### The strain along [001] under uniaxial stress at which Cd2SeS (P4/mmm) reaches a chosen volume per atom

Using PBEsol in VASP, I searched for the strain along [001] under uniaxial stress at which the volume per atom of Cd2SeS (P4/mmm) equals 21.036 Å³, within a tolerance of 0.010 Å³. Runs are possible only at the following settings: -1.6, -0.8, 0, +0.8 and +1.6 %.

The calculation at +0.8 %, the first of the series, gave 21.165 Å³.

It is known that stretching a crystal usually gives it more volume. As the value was too high, the next run used -0.8 %, and the result was 21.011 Å³.

As the runs at -0.8 % and +0.8 % lie on either side of the target, the next run was at 0 %, between them, giving 21.081 Å³.

I was not able to find a setting that reaches the target. The results for -0.8 % and 0 %, which are adjacent among the available settings, bracket 21.036 Å³ without either being within the tolerance. The closest result is that of -0.8 %, 21.011 Å³. On a straight line between the two, the target would be reached at about -0.51 %.